For ZnTe (wurtzite), the biaxial strain in the (0001) plane is sought that gives a minimum direct gap of 1.907 eV to within 0.009 eV. Each setting is evaluated with r2SCAN in GPAW. Because the runs were restricted to -1.5, 0, +1.5 and +3 %, intermediate settings are not considered here.

Starting at 0 %, the calculation returns 1.885 eV. A second run at +3 % serves to find the direction, as the first value is too low. This run yields 1.553 eV. The previous step was in the wrong direction. A run on the opposite side, at -1.5 %, yields 1.907 eV. The result is close enough to the target value of 1.907 eV, so the search ends after three runs.